TaWN2 (Pmm2): setting the density of states near the Fermi level by adjusting the share of N replaced by O

To find the share of N replaced by O at which TaWN2 (Pmm2) has a density of states near the Fermi level of 0.396 states/eV per atom (within 0.002 states/eV per atom), I did a series of PBEsol runs with CP2K 2026.2. These calculations start from structures relaxed earlier with r2SCAN. We can run at 0, 6.25, 12.5 and 25 %, but not at anything in between or beyond those.

To begin with I did a run at 6.25 % and got 0.391 states/eV per atom. That is below the target. To see which way the value moves, a second run was needed, and at 0 % it gave 0.390 states/eV per atom. That was the wrong direction. Going to the other side, at 12.5 %, gave 0.396 states/eV per atom. That falls within the tolerance, so no further runs were needed.